There are 10 candidates, all crystals that contain lanthanum. The goal is an elastic constant C33 of 127 GPa, with a tolerance of 8 GPa. Calculations use SevenNet-l3i5 in SevenNet, one crystal at a time.

Earlier calculations supply the formation energy for each candidate. The table below gives them.

\begin{tabular}{lrr}
\hline
candidate & structure & formation energy (eV/atom) \\
\hline
LaLuSO2 & P3m1 & -2.7852 \\
RbLaZr2O6 & P4/mmm & -3.1126 \\
LaLuAl2O6 & P-3m1 & -3.1808 \\
LaMg2PO2 & I4/mmm & -2.0704 \\
NaLaTiO4 & I4mm & -2.9592 \\
CsLaBi2O7 & P4/mmm & -1.5393 \\
LaFe3Si2 & P6/mmm & -0.5021 \\
LaTa2TlO7 & P4/mmm & -2.7612 \\
La2LuScO6 & R3 & -3.4382 \\
La2TiSnO6 & R-3 & -2.7948 \\
\hline
\end{tabular}

Among crystals that contain lanthanum, a higher formation energy mostly goes with a lower elastic constant C33. Earlier results show this. The choice of candidate follows it.

The first candidate is CsLaBi2O7. Its elastic constant C33 comes out at 74 GPa. The result falls short of the target. So the search moves to a lower formation energy, picking LaMg2PO2 (-2.0704 eV/atom). The result is 126 GPa. This is the crystal sought. The search ends after two runs.